The task is to find, among 11 crystals that contain hafnium, one whose Fermi velocity is 3.93 ×10⁵ m/s within 0.10 ×10⁵ m/s. The Fermi velocity comes from PBE calculations in CP2K, run for one candidate at a time.

Here is the volume per atom of each candidate, taken from earlier calculations:

| candidate | volume per atom (Å³) |
|---|---|
| Hf2CN (P-3m1) | 12.00 |
| ZrHfN2 (P-6m2) | 11.94 |
| ZrHf2Al (Pmm2) | 21.22 |
| HfRhSb (half-Heusler) | 22.11 |
| ZrHf2Nb (Pmm2) | 21.75 |
| HfTiGe2 (R-3m) | 18.91 |
| Hf2SiC (R-3m) | 15.44 |
| HfTaC (P3m1) | 14.98 |
| HfC2 (P6/mmm) | 9.57 |
| HfRh3 (Cu3Au type) | 15.36 |
| HfTaZnRe (F-43m) | 17.07 |

Earlier results for crystals that contain hafnium show that those with a larger volume per atom mostly have a lower Fermi velocity. That guides the choice of the next candidate.

I started with HfRh3 and got a Fermi velocity of 4.21 ×10⁵ m/s. The last result lies above the target. Going to a larger volume per atom, the choice is Hf2SiC with 15.44 Å³, giving 6.14 ×10⁵ m/s. The result for Hf2SiC moved away from the target, against the rule of thumb, so the volume per atom is not all that matters here. The search goes on. To bring the value down, the next candidate has a larger volume per atom: ZrHf2Al (21.22 Å³). The result is 2.63 ×10⁵ m/s. A straight line through the last two results puts the target at a volume per atom of about 19.08 Å³. Of the remaining candidates, HfTiGe2 comes closest with 18.91 Å³, and it gives 3.98 ×10⁵ m/s. That result is within the tolerance of the target, so this is the crystal the search was after.